The task is to find, among 16 crystals that contain germanium, one whose band gap is 1.66 eV to within 0.10 eV. Each candidate is calculated in turn with PBEsol+D3(BJ) in GPAW. Keep in mind that the structures were not relaxed with the same method: the relaxation was done with PBEsol.

To guide the search we use the mean atomic mass, already known for each candidate and listed below.

```
candidate	structure	mean atomic mass (u)
GeSnSe4	I-4	85
SiGeN2O	Cc	29
La2Au4HgGe	R-3m	167
CdGeN2	P3m1	53
GeTe2O6	P2_1/c	47
SiGeSn2Se4S4	C2	65
CaGeN2	I-42d	35
ZnAg2Ge	F-43m	88
Si2GeN4	Imma	26
In2Ge2O7	Fd-3m	44
Ge6Se7S5	P1	64
Rb4GeS4	P-43m	60
Na2GeTeO6	R3	34
Rb8GeSnS8	F-43m	63
Mg2SiGeN4	Pc	26
Si5Ge3Sn4	Cm	69
```

The search is guided by a trend seen in earlier results for crystals that contain germanium, where a higher mean atomic mass mostly goes with a smaller band gap.

Our first calculation is for GeSnSe4, with a result of 1.18 eV. To bring the result up, we pick a crystal with a lower mean atomic mass, namely Si5Ge3Sn4 at 69 u. The calculation gives 0.00 eV. With Si5Ge3Sn4, the result moved away from the target although the mean atomic mass pointed the other way. We take this into account and go on. Since we are below the target, we move to a lower mean atomic mass. The candidate is Si2GeN4 (26 u), and it gives 1.85 eV. A straight line through the last two results puts the target at a mean atomic mass of about 30 u. Of the candidates left, SiGeN2O comes nearest, with 29 u, and it gives 3.86 eV. This is a reminder that mean atomic mass is only a guide. The result for SiGeN2O went the wrong way, and the search goes on. Since we are above the target, we move to a higher mean atomic mass. The candidate is SiGeSn2Se4S4 (65 u), and it gives 1.56 eV. This crystal meets the target of 1.66 eV within the tolerance, so it is the one we were looking for. The search took five runs.